There are 12 crystals that contain indium to choose from. We want a Debye temperature of 407 K, with a tolerance of 20 K. UPET 0.3.1 computes one candidate at a time with PET-OMAD-S. The volumes per atom below are taken from earlier calculations, one per candidate.

```
candidate    structure  volume per atom (Å³)
Ga2In4As3N3       P3m1                19.649
InNi3N           Pm-3m                11.153
AlGaInB5N8          Pm                 8.222
GaIn4BAs6           Cm                24.507
InAg            P6/mmm                22.131
MgIn4CdS8        F-43m                22.540
InCuTe2          I-42d                29.747
ScAlIn2N4         R-3m                11.133
YAl2InN4          C2/m                10.801
InRuPb            Imma                22.014
In2Pt8P         P4/mmm                15.659
YAlIn2N4            Pm                14.570
```

Earlier results for crystals that contain indium show a pattern. Those with a larger volume per atom mostly have a lower Debye temperature. This guides the choice. The first candidate is AlGaInB5N8. Its Debye temperature comes out as 780 K. The result lies above the target. So we move to a larger volume per atom. Ga2In4As3N3, with 19.649 Å³, gives 251 K. A straight line through the last two results puts the target at a volume per atom of about 16.279 Å³. Among those left, In2Pt8P comes nearest, at 15.659 Å³. It gives 248 K. In2Pt8P did not behave as expected. Its value moved away from the target. The volume per atom alone does not decide the result. We continue. To bring the value up toward the target, we try a smaller volume per atom. YAl2InN4, at 10.801 Å³, gives 657 K. A linear estimate asks for a volume per atom of about 13.770 Å³. Of the remaining crystals, YAlIn2N4 is nearest, with 14.570 Å³. This gives 399 K. This crystal meets the target of 407 K. The search stops here.